The aim is to find, among 13 crystals of two elements, a crystal whose mean nearest-neighbour distance is 2.8195 Å to within 0.0400 Å. Candidates are calculated one after another using PET-MAD-S 1.6+D3(BJ) in UPET 0.3.1. Each candidate is listed below together with its known mean atomic mass.

| candidate | mean atomic mass (u) |
|---|---|
| MoS2 (P6_3/mmc) | 53 |
| GaS (P6_3mc) | 51 |
| InS (P6_3/mmc) | 73 |
| SiC (R3m) | 20 |
| HgTe (zinc blende) | 164 |
| ZnO (P6_3mc) | 41 |
| SbBr3 (C2/m) | 90 |
| SiO2 (I4/mcm) | 20 |
| Ge3Sn (P-6m2) | 84 |
| CdCl2 (P-4m2) | 61 |
| HfO2 (Pca2_1) | 70 |
| Y2O3 (Pbcn) | 45 |
| Al2O3 (Pbcn) | 20 |

The selection is guided by a trend seen in earlier results for crystals of two elements: those with a higher mean atomic mass tend to have a larger mean nearest-neighbour distance. Calculation begins with SiC, which gives 1.8797 Å. Being too low, the last result points to a higher mean atomic mass. SbBr3, with 90 u, is calculated next and gives 2.8154 Å. This is the crystal that was sought, and the search ends here.